The aim is the biaxial strain in the (10-10) plane that brings the density of BaSi2 (CdI2 type) to 4.174 g/cm³, within 0.009 g/cm³. Calculations with HSE06 in the unnamed code answer this. Calculations are available only at -1.5, -0.75, 0, +0.75 and +1.5 %.

The first run, at 0 %, gives 4.217 g/cm³. Because stretching a crystal usually lowers its density, a value that is too high calls for +0.75 %. This gives 4.171 g/cm³. This lies within tolerance, so the search stops after two runs. Between the runs, interpolation gives about +0.701 % for exactly 4.174 g/cm³.